I go through 14 crystals that contain silicon one by one, calculating the mean nearest-neighbour distance with PBEsol in GPAW, until one is within 0.03 Å of 2.70 Å.

The candidates with their known mean atomic mass:

\begin{tabular}{lrr}
\hline
candidate & structure & mean atomic mass (u) \\
\hline
TiSi5C6 & P3m1 & 22 \\
TiPtSiGe & Pm & 86 \\
Co2NiPdSi3Ge & Pm & 55 \\
ZrBeSi & P6\_3/mmc & 43 \\
SiC & R-3m & 20 \\
Mo2Si3C5 & P3m1 & 34 \\
MnCrFe8Si2B4 & I4/m & 41 \\
CaSi2 & R-3m & 32 \\
Hf8Si7Ge & C2/m & 106 \\
K3SiCl7 & P4/mbm & 36 \\
BeSiN2 & Pna2\_1 & 16 \\
Co3Pd3Si2Ge & P-6 & 69 \\
ZrNi2PtSi4 & Pm & 65 \\
HfSi5Ge6 & Cm & 63 \\
\hline
\end{tabular}

Earlier results for crystals that contain silicon show that those with a higher mean atomic mass mostly have a larger mean nearest-neighbour distance. I use this to choose the next candidate.

I begin with K3SiCl7 and get 2.60 Å.

Too low, so next a crystal with a higher mean atomic mass: ZrBeSi, at 43 u. It gives 2.36 Å.

ZrBeSi does not follow the guide: its result is further off. So mean atomic mass is not the only thing that matters, and I continue. Since the value is too low, I pick Co3Pd3Si2Ge, whose mean atomic mass is higher at 69 u. Result: 2.36 Å.

Since the value is too low, I pick Hf8Si7Ge, whose mean atomic mass is higher at 106 u. Result: 2.69 Å.

This crystal meets the target of 2.70 Å, and the search is over.